The aim is to set the biaxial strain in the (0001) plane so that Zr3Si3N8 (R3) reaches a minimum direct gap of 4.012 eV, to within 0.010 eV. Calculations with HSE06@PBE in GPAW 26.7.0 are used for this. The structures were relaxed beforehand with PBEsol. The available settings are -4.5, -3, -1.5 and 0 %. No others can be run.

We start at -4.5 %. The result is 4.106 eV. Starting at an extreme setting gave a value that was too high. Only one direction is now open. The next run uses -3 % and returns 4.018 eV. This is within the tolerance, so the search ends.